## Screening crystals of space group P4mm for a target density of states near the Fermi level

The question here is which of 8 crystals of space group P4mm has a density of states near the Fermi level of 0.59 states/eV per atom, within 0.02 states/eV per atom. The density of states near the Fermi level is calculated for one candidate at a time with HSE06 in the unnamed plane-wave code. Structural relaxation was carried out earlier with r2SCAN, and the relaxed structures served as input for these calculations.

The following table lists the known mean atomic mass of each candidate.

```
candidate	mean atomic mass (u)
TiTaAlW	110
TiTaV2Ge2	79
TiTaNbRu3	104
Al3NiIrRu	72
HfTaNbRu3	126
Al3NiPtRu	73
ZrTaNbRu3	111
TiAlWMo	89
```

Earlier results for crystals of space group P4mm indicate that a higher mean atomic mass mostly goes with a higher density of states near the Fermi level, and the workflow uses this to choose among the candidates.

Beginning with ZrTaNbRu3, the workflow obtains a density of states near the Fermi level of 0.75 states/eV per atom.

Since the result lies above the target, a crystal with a lower mean atomic mass is taken next: TiAlWMo, at 89 u, which gives 0.35 states/eV per atom.

A straight line through the last two results puts the target at a mean atomic mass of about 102 u. Of the remaining candidates, TiTaNbRu3 comes closest with 104 u, and it gives 0.60 states/eV per atom.

The result matches the target of 0.59 states/eV per atom within the tolerance, so the search stops with this crystal.